# Finding the biaxial strain in the (100) plane that gives SrTaNb2O6 (Amm2) a chosen density of states near the Fermi level

The aim here is to find the biaxial strain in the (100) plane that gives SrTaNb2O6 (Amm2) a density of states near the Fermi level of 0.28 states/eV per atom within 0.01 states/eV per atom. All calculations were done with r2SCAN in the unnamed code. Only -3, -2, -1 and 0 % can be used as settings.

A first run at 0 % results in 0.25 states/eV per atom. The value from the first run, taken at an end of the range, was too low. The settings left to try all lie on the same side of it. Of these, -1 % is next, with a result of 0.27 states/eV per atom. This meets the target: at -1 %, the value is 0.27 states/eV per atom.